### Finding a target Debye temperature among crystals that contain germanium

SevenNet-l3i5 calculations in SevenNet 0.13.0 are used to find, among 11 crystals that contain germanium, one with a Debye temperature of 193.69 K. A result within 10.00 K counts as a match. Candidates are calculated one by one.

The table below gives the known mean atomic mass of every candidate.

| candidate | mean atomic mass (u) |
|---|---|
| GeSn (wurtzite) | 96 |
| V6NiGe (Pm-3) | 55 |
| MoSiGe (F222) | 66 |
| V4Co2Ni2SiGe3 (Fmm2) | 57 |
| Si7Ge3 (Cm) | 41 |
| Si2Ge11Sn3 (Pm) | 76 |
| LuNbSiGeO8 (I-4m2) | 41 |
| Al2Ni9Ge (P4/mmm) | 55 |
| V2CoNiSiGe (I2_12_12_1) | 53 |
| SrGa2Ge2O8 (P-3) | 38 |
| Si3GeSn2C4 (R3m) | 44 |

The choice is guided by earlier results for crystals that contain germanium. In these, a higher mean atomic mass mostly comes with a lower Debye temperature.

MoSiGe is calculated first. It gives 396.05 K. Too high. GeSn is chosen next for its higher mean atomic mass of 96 u. The result is 190.12 K. This crystal is the one sought. The search ends.